There are 10 crystals of space group I4_1md to choose from. We want one whose maximum atomic spin moment is 1.67 μB, within 0.06 μB, and we calculate one candidate at a time with PBE in VASP 6.6.1.

Earlier calculations provide a useful starting point. The table lists the density of states near the Fermi level of every candidate.

| candidate | DOS within 0.2 eV of the Fermi level (states/eV per atom) |
|---|---|
| FeMoB2 | 0.455 |
| LaFeSi | 1.232 |
| NdAlSi | 1.343 |
| PrAlSn | 2.194 |
| NdAlGe | 1.373 |
| NbMnN | 0.686 |
| MnMoB2 | 0.469 |
| SmAlGe | 2.738 |
| CrFeB2 | 0.546 |
| TiSiN | 0.632 |

A trend from earlier results guides the choice. Among crystals of space group I4_1md, those whose density of states near the Fermi level is higher mostly have a maximum atomic spin moment that is larger. The first candidate is MnMoB2, which gives 1.90 μB. That is too high, so next we pick a crystal with a lower density of states near the Fermi level: FeMoB2, at 0.455 states/eV per atom. It gives 1.70 μB. The calculation for FeMoB2 gives 1.70 μB, which is close enough. This is the answer.